The question for YGa2N3 (Cm) is at which pressure its mean nearest-neighbour distance reaches 1.959 Å, within 0.001 Å. We are answering it with PBEsol calculations in VASP. Runs are only possible at 0, 2.5, 5 and 7.5 GPa.

We started at 0 GPa and got 1.988 Å.
So far the result is too high. Since pressure usually brings the atoms closer together, we moved to 2.5 GPa next, and that gave 1.978 Å.
From the last two points, a straight line hits the target at roughly 7.2 GPa. The closest setting on offer is 7.5 GPa, with a result of 1.960 Å.
We are now within the tolerance of the target, so no further runs are needed. In total the search took three runs.